The question for this part of the work was at what strain along [001] under uniaxial stress the volume per atom of Al3Co2Ag2 (Cm) comes to 14.778 Å³, within 0.010 Å³. We answered it with PBE calculations in VASP 6.6.1. The calculations could only be carried out at -2, -1, 0, +1 and +2 %, so the answer has to be read from these settings.

At 0 %, the first calculation returned 14.720 Å³.

The value obtained so far was too low, and since stretching a crystal usually gives it more volume, the search moved to +1 %, which gave 14.775 Å³. That is close enough to the target of 14.778 Å³, and no further runs were needed.